The question is which of 10 crystals that contain sulfur has a minimum direct gap of 0.556 eV, within 0.080 eV. The minimum direct gap is calculated one candidate at a time with HSE06@PBE in GPAW 26.7.0. The geometries used here come from an earlier relaxation with PBEsol.

Each candidate's mean atomic mass is already known. The table below shows these values.

```json
[
  {"candidate": "Ge3TeSeS (Cm)", "mean atomic mass (u)": 76},
  {"candidate": "Mg3Zn2S5 (Immm)", "mean atomic mass (u)": 36},
  {"candidate": "Li2Mg2CS (P4mm)", "mean atomic mass (u)": 18},
  {"candidate": "Lu2AlGaS5O (Cm)", "mean atomic mass (u)": 62},
  {"candidate": "Cd4Te2SeS (Cm)", "mean atomic mass (u)": 102},
  {"candidate": "CaMg2CdS4 (Cm)", "mean atomic mass (u)": 41},
  {"candidate": "GePbSeS3 (P1)", "mean atomic mass (u)": 76},
  {"candidate": "NaS (P-62m)", "mean atomic mass (u)": 28},
  {"candidate": "InAgS2 (R3m)", "mean atomic mass (u)": 72},
  {"candidate": "Zr3HfS8 (I-42m)", "mean atomic mass (u)": 59}
]
```

Among crystals that contain sulfur, a higher mean atomic mass mostly goes with a smaller minimum direct gap. The search uses this rule to choose the next candidate.

The calculation for Li2Mg2CS comes first. It yields 2.072 eV.

The result exceeds the target. So we choose Zr3HfS8, whose mean atomic mass is higher at 59 u. Its result is 2.026 eV.

This is too high. A crystal with a higher mean atomic mass is next: Ge3TeSeS, with 76 u. It gives 0.596 eV.

This crystal meets the requirement. The search ends after three runs.